At which thickness of a film with (10-10) faces does Cs2ZrF6 (P-3m1) reach an ionisation energy of 9.030 eV, to within 0.002 eV? This is settled by HSE06@PBE calculations run in GPAW. Relaxation of the structures was done separately, with LDA, ahead of these runs. We can run at 5.4, 10.7, 16.1 and 21.4 Å, with nothing in between.

First run at 21.4 Å: 9.052 eV. With the starting run at the edge of the range and its value too high, all remaining candidates lie on one side. Result for 10.7 Å: 9.029 eV. That is within tolerance, so the search stops here.